The question here is at which strain along [100] under uniaxial stress the band gap of SrTiO3 (I4/mcm) reaches 4.016 eV, within 0.007 eV, and we answer it with PBEsol0 calculations in the unnamed plane-wave code. The starting point is a set of structures relaxed with r2SCAN, a different method from the one behind these results. What we have to work with is a fixed set of settings, namely -1, 0, +1 and +2 %.

Our opening run at 0 % yields 4.074 eV. We're too high, and we need a second point to see the trend, so we run at −1 %. The result is 4.082 eV. The last step moved us away from the target, so the next run is at +1 %, on the other side. It gives 4.012 eV. This lands close enough to 4.016 eV, so we are done after three runs.